**Which of the crystals of space group C2/c reaches the wanted density**

Among 16 crystals of space group C2/c, the one with a density of 2.857 g/cm³, within 0.400 g/cm³, was sought by calculating one candidate after another with PBE in the unnamed code. Known values of the mean atomic mass for all candidates are collected in the following table.

```
candidate,mean atomic mass (u)
Ba,137.3
Pd,106.4
ZrO2,41.1
Sb,121.8
Si,28.1
ZnSiP2,38.9
LiH,4.0
Nb2PtSe5,97.0
Br,79.9
I,126.9
Al,27.0
Se,79.0
NaH3,6.5
Na,23.0
W,183.8
Sn,118.7
```

Earlier results for crystals of space group C2/c show that those with a higher mean atomic mass mostly have a higher density, and this guided the choice of candidates. The first candidate is Na, whose density comes out as 1.005 g/cm³. As the result falls short of the target, ZrO2, with a higher mean atomic mass of 41.1 u, is calculated next and gives 5.905 g/cm³. A straight line through the last two results puts the target at a mean atomic mass of about 29.8 u. Of the candidates left, Si comes nearest, at 28.1 u, and it gives 2.939 g/cm³. This is the crystal that was sought, and the search ends here.